Using GPAW 26.7.0 with r2SCAN, we calculate the band gap of 9 crystals of space group I-42d that contain selenium, one at a time, until one reaches 1.970 eV within 0.090 eV.

The table below lists the formation energy for every candidate, taken from earlier calculations.

```
candidate,formation energy (eV/atom)
NaGaSe2,-1.018
NaAlSe2,-1.229
InAgSe2,-0.532
Ga2GeSe,-0.357
LiGaSe2,-1.058
Ga2SiSe,-0.304
TlCuSe2,-0.312
AlAgSe2,-0.738
GaAgSe2,-0.541
```

Since earlier results for crystals of space group I-42d that contain selenium mostly pair a higher formation energy with a smaller band gap, we choose candidates accordingly.

1. Starting with NaAlSe2, we obtain a band gap of 3.340 eV.
2. The value is above the target. The next candidate should have a higher formation energy. AlAgSe2 has -0.738 eV/atom, and it gives 1.758 eV.
3. Since the value falls short, we try NaGaSe2, whose formation energy is lower at -1.018 eV/atom. It gives 2.393 eV.

The search closes here with no crystal found. Based on the results and the search rule, the wanted crystal should have a formation energy between -1.018 eV/atom and -0.738 eV/atom. No remaining candidate lies there, and the nearest value came from AlAgSe2, with 1.758 eV.